Using MACE-MPA-0+D3(BJ) in MACE 0.3.16, we search for the biaxial strain in the (0001) plane at which the volume per atom of InSbSe3 (R3m) equals 25.757 Å³ within 0.040 Å³. The available settings are limited to -1.5, -0.75, 0, +0.75 and +1.5 %.

Starting at 0 % gives 25.549 Å³. The value so far is too low. Since stretching a crystal usually gives it more volume, the next run used +1.5 %, which gave 25.950 Å³. The last two runs, joined by a straight line, point to about +0.78 %. The nearest setting available is +0.75 %, which gives 25.754 Å³. This is within tolerance of the target, so the search ends.